**Finding the strain along [100] under uniaxial stress that gives Sr2MgMoO6 (I4/m) a target density**

We want the density of Sr2MgMoO6 (I4/m) to come to 5.38 g/cm³, give or take 0.01 g/cm³, and we look for the strain along [100] under uniaxial stress that does this. Each run is an r2SCAN+D3(BJ) calculation in the unnamed code. We can only run the calculation at the following settings: -2.4, -1.2, 0, +1.2 and +2.4 %.

The starting run at 0 % comes out at 5.34 g/cm³. The value so far is too low. Since stretching a crystal usually lowers its density, the next run uses −2.4 %, which gives 5.41 g/cm³. A straight line through the last two runs reaches the target at about −1.4 %. The nearest setting available is −1.2 %, and it gives 5.38 g/cm³. This matches the target of 5.38 g/cm³ within the tolerance, so the search stops after three runs.